Finding the pressure that gives CoMo2 (fluorite) a target volume per atom

Which pressure gives CoMo2 (fluorite) a volume per atom of 15.024 Å³, to within 0.020 Å³? Runs with PET-OMAD-S in UPET settle the question. For this task, you pick your runs from 0, 1.5, 3 and 6 GPa and from nothing else.

A first calculation at 0 GPa gives 15.263 Å³.

The current value is too high. From physics we know that pressure lowers the volume per atom, so 3 GPa is the sensible next choice. It yields 15.030 Å³. This lies within the tolerance, so the search stops.